The task was to find the share of Sb replaced by As that brought the formation energy of AlGa2InSb4 (Cm) to -0.34 eV/atom, within 0.01 eV/atom. Calculations were done with r2SCAN in VASP. Runs were possible only at 0, 25, 50, 75 and 100 %.

At 75 %, the first result was -0.39 eV/atom. The result fell short of the target. To find the direction, a second run followed at 50 %, which gave -0.33 eV/atom. It was within the tolerance, so the search stopped there.